The goal is a band gap of 7.39 eV, within 0.20 eV. The candidates are 14 crystals that contain oxygen. We compute them one by one using r2SCAN+D4 in the unnamed plane-wave code. One thing is known in advance: the mean atomic mass. This table gives it for each candidate.

| candidate | structure | mean atomic mass (u) |
|---|---|---|
| B2O3 | P3_121 | 14 |
| Nb2O5 | C2/m | 38 |
| CsNO3 | Pmmn | 39 |
| BeO | wurtzite | 13 |
| MgAl2O4 | spinel | 20 |
| BaSnO3 | cubic perovskite | 61 |
| BiVO4 | I4_1/a | 54 |
| TeO2 | Pbca | 53 |
| SrMoO4 | I4_1/a | 41 |
| TiO2 | I4_1/amd | 27 |
| Ag2O3 | Fdd2 | 53 |
| LiNbO3 | R-3 | 30 |
| TiO2 | Pbca | 27 |
| SnO | Pmn2_1 | 67 |

Among crystals that contain oxygen, earlier results link the two properties. A higher mean atomic mass mostly comes with a smaller band gap. That guides the next choice.

Take CsNO3 first. It gives 3.72 eV. The result is too low, so the next mean atomic mass should be lower. B2O3 has 14 u. It gives 7.39 eV. This is close enough to 7.39 eV. So this crystal is the one we wanted.